### Selecting from films with (11-20) faces that contain sulfur by their electron affinity

Which of 11 films with (11-20) faces that contain sulfur has an electron affinity of 3.895 eV, within 0.050 eV? We calculate the electron affinity for one candidate at a time with PBEsol in Quantum ESPRESSO 7.5. Earlier calculations provide the band gap of every candidate. We collect them in the following table.

```
candidate          crystal structure    film  band gap (eV)
SnPb4Se3S2(11-20)               R-3m   8.5 Å           0.83
ZnHgSeS(11-20)                   R3m  16.3 Å           0.74
Cd5Te4S(11-20)                   R3m   9.0 Å           1.38
Cd4HgSe4S(11-20)                 R3m   6.4 Å           1.28
InTlS2(11-20)                   R-3m   3.8 Å           1.67
Zn4TeS3(11-20)                  P3m1   9.8 Å           1.68
In2CS(11-20)                     R3m   3.8 Å           1.04
Hg5Se2S3(11-20)                  R3m   8.5 Å           0.74
LiNbS3(11-20)                    R-3  12.3 Å           1.03
ZnCdSeS(11-20)                  P3m1   6.0 Å           2.06
Mg2ZnCdS4(11-20)                R-3m   9.2 Å           0.75
```

For films with (11-20) faces that contain sulfur, earlier results suggest that the electron affinity is mostly smaller where the band gap is larger. We let this guide the search.

The first candidate is Mg2ZnCdS4(11-20), and its electron affinity comes out as 4.328 eV. Too high, so we move to a larger band gap and try LiNbS3(11-20) (1.03 eV). Its result is 5.239 eV. The result for LiNbS3(11-20) moved away from the target, against the rule of thumb, so the band gap is not all that counts. We carry on with the search. To bring the result down, we choose ZnCdSeS(11-20), whose band gap is larger at 2.06 eV. The calculation gives 3.874 eV. This is the crystal we were looking for, and the search ends here.